# Searching crystals that contain titanium for a wanted Young's modulus

Here we search among 14 crystals that contain titanium for one with a Young's modulus of 119.66 GPa, within 10.00 GPa. Each candidate is calculated in turn with PET-OMat-S in UPET.

The following table summarises what earlier calculations tell us about the formation energy of each candidate.

| candidate | formation energy (eV/atom) |
|---|---|
| Ti4SiGe (P-6m2) | -0.60 |
| TiCoGe2 (Pmn2_1) | -0.27 |
| Ti4CN2 (I4/mmm) | -1.36 |
| TiAl2Co (R-3m) | -0.19 |
| HfTiNb2Si4 (Pm) | -0.70 |
| HfTiSi2Ge2 (C2) | -0.43 |
| TiNb5CN5 (P4mm) | -1.01 |
| TiTaRhRu (P4mm) | -0.56 |
| Ti2Mo2CN3 (P3m1) | -0.80 |
| Hf2TiMoN4 (I4/mmm) | -1.40 |
| TiNbAl2Co4 (R-3m) | -0.52 |
| TiTaV2C4 (C2/m) | -0.62 |
| Ti2SiGe (C2/m) | -0.50 |
| Ti8Mn4Be3Os (Pm-3m) | -0.30 |

Within crystals that contain titanium, earlier results show the formation energies and Young's moduli mostly moving in opposite directions, with a higher formation energy usually meaning a lower Young's modulus. This is what guides our choice. Ti4CN2 goes first, with a Young's modulus of 328.05 GPa. Too high, so we move to a higher formation energy and try Ti4SiGe (-0.60 eV/atom). Its result is 187.78 GPa. The value is too high. Ti8Mn4Be3Os has a higher formation energy, namely -0.30 eV/atom, so it comes next, giving 171.03 GPa. The result is above the target, so we pick a crystal with a higher formation energy. TiAl2Co, at -0.19 eV/atom, gives 108.01 GPa. A linear estimate from the last two results places the target near a formation energy of -0.21 eV/atom. The closest remaining candidate is TiCoGe2, at -0.27 eV/atom, which gives 114.65 GPa. So this is the crystal in question, and no further candidates need to be checked.